Screening crystals that contain tungsten for a target formation energy

The question is which of 12 crystals that contain tungsten has a formation energy of −0.1864 eV/atom, within 0.0300 eV/atom. The formation energy is calculated with rev-vdW-DF2 in VASP, one candidate at a time.

Here are the mean nearest-neighbour distances of the candidates, taken from calculations done before:

```
candidate    structure  mean nearest-neighbour distance (Å)
WMoTe3Se          C2/m                                2.640
W2Sn2Te3Se5       P3m1                                2.731
TaWMo2Se8         P3m1                                2.558
WMoSe4              Pm                                2.542
CdWMoO6        P-42_1m                                1.952
WS2               R-3m                                2.431
W4TeSe5S2         P3m1                                2.532
Nb2WMoSe8         Pmm2                                2.559
Zr3WTe8           Imm2                                2.848
TaWSe4            P2/m                                2.574
W2SbP2        P6_3/mmc                                2.517
ReW2MoS8          Pmm2                                2.405
```

A rule of thumb from earlier work on crystals that contain tungsten: where the mean nearest-neighbour distance is larger, the formation energy is mostly higher. This guides the choice here.

First up is ReW2MoS8, with a formation energy of −0.8464 eV/atom.

That is too low, so the next candidate should have a larger mean nearest-neighbour distance: WMoTe3Se, with 2.640 Å. It gives −0.2558 eV/atom.

A straight line through the last two results puts the target at a mean nearest-neighbour distance of about 2.668 Å. Of the remaining candidates, W2Sn2Te3Se5 comes nearest (2.731 Å), and it gives −0.1205 eV/atom.

The search stops here with nothing found. Based on the runs so far and the rule used to pick candidates, the mean nearest-neighbour distance of the crystal we are looking for has to be between 2.640 Å and 2.731 Å. Of the candidates not yet tried, none lands inside that window. For reference, the best we saw was −0.1205 eV/atom for W2Sn2Te3Se5.